For Mg3ZnSe4 (Cm), the share of Se replaced by S giving a volume per atom of 23.6 Å³, within 0.2 Å³, is located through PBE calculations in VASP. The available settings are limited to 0, 25, 50, 75 and 100 %. No other values can be run.

A first calculation at 50 % yields 24.2 Å³. The value is above target. To find the direction, the next run is at 0 %: 26.1 Å³.

A linear estimate from the last two runs puts the target at about 66 %. The run at 75 %, the closest setting, gives 23.2 Å³. Look at 50 % and 75 %. No other setting lies between them. The target of 23.6 Å³ falls between their results. But both results miss the tolerance. So the search ends with 75 % as the closest, at 23.2 Å³. Drawing a straight line between the two results gives about 65 %.